Which of 13 crystals that contain silicon has an effective electron mass of 0.263 mₑ, within 0.010 mₑ? Each candidate is calculated in turn. The calculations use OFR2 in VASP.

The table below shows the band gap for each candidate. These values come from earlier calculations.

| candidate | structure | band gap (eV) |
|---|---|---|
| Nb2Co2SiGe | P-4m2 | 1.04 |
| Zn2SiSnO6 | R3 | 2.13 |
| Be2SiGeAs4 | I-4 | 0.73 |
| Nb4Co4Si3Ge | P-43m | 0.96 |
| HfZn2SiO6 | R3 | 3.55 |
| Be2SiGeP4 | I-4 | 0.95 |
| Be2SiGeAs2P2 | P1 | 0.79 |
| NbCoSi | half-Heusler | 0.96 |
| CdSiP2 | I-42d | 1.42 |
| Cu2HgSiS4 | I-42m | 0.51 |
| Nb4Co4SiGe3 | P-43m | 1.14 |
| SnSiO4 | P4_122 | 2.71 |
| Hf2SiGeO8 | I-4m2 | 4.95 |

The candidates are crystals that contain silicon. For such crystals that contain silicon, earlier results link a larger band gap with a larger effective electron mass in most cases. The choice relies on this link.

1. The opening candidate is HfZn2SiO6, with a result of 0.359 mₑ.
2. That is too high. The next candidate has a smaller band gap. It is SnSiO4, with a band gap of 2.71 eV. It gives 0.552 mₑ.
3. With SnSiO4, the result drifted away from the target. So the band gap is only a rough guide. The search goes on. We are above the target. So we look for a smaller band gap. Cu2HgSiS4, at 0.51 eV, gives 0.142 mₑ.
4. The last two results suggest, on a straight line, a band gap of about 1.16 eV. The nearest candidate still open is Nb4Co4SiGe3 (1.14 eV). Its result is 0.258 mₑ.

It matches the target of 0.263 mₑ. The search stops after four runs.